We want to know at which biaxial strain in the (010) plane the volume per atom of Ge11Sn5 (Pmm2) comes to 25.897 Å³, give or take 0.050 Å³. The calculations were done with PBEsol in the unnamed plane-wave code. I should say that runs are possible at -1.5, -0.75, 0, +0.75 and +1.5 % and at nothing in between.

Starting at 0 %, the result was 26.385 Å³. Up to now the value is too high. It is known that stretching a crystal usually gives it more volume. Following that, the search moves on to -1.5 %, where the result is 25.865 Å³. This result is close enough to 25.897 Å³, so no further runs are needed. The search took two runs in total.